# Finding the biaxial strain in the (0001) plane that gives TaNbN2 (P-6) a target density

The target here is a density of 10.91 g/cm³ for TaNbN2 (P-6), accepted within 0.05 g/cm³. Runs at different values of the biaxial strain in the (0001) plane are calculated with PBEsol in GPAW 26.7.0 until one meets it. Only the settings -3, -1.5, 0, +1.5 and +3 % can be computed.

Starting at 0 %, the calculation returns 11.17 g/cm³.

So far the value is too high. It is known that stretching a crystal usually lowers its density, and this points to +1.5 % as the next setting. The run there returns 10.92 g/cm³.

That is close enough to the target of 10.91 g/cm³, and the search stops after two runs.